### Adjusting the biaxial strain in the (100) plane to reach a target volume per atom in NaMnP (P4/nmm)

For NaMnP (P4/nmm), we want to find the biaxial strain in the (100) plane at which the volume per atom comes to 16.94 Å³, within 0.02 Å³. We answer this with calculations using SevenNet-0 in SevenNet. It helps to know from the start that runs are possible only at -1.5, -1, -0.5 and 0 % and at no setting in between.

As a starting point we choose 0 %, and the calculation gives 17.07 Å³.

Let us use what we know from physics. The current value is too high, and stretching a crystal usually gives it more volume. That points us toward −0.5 %, and the calculation gives 16.94 Å³. That result lies within the tolerance, and we can stop here. The search took two runs.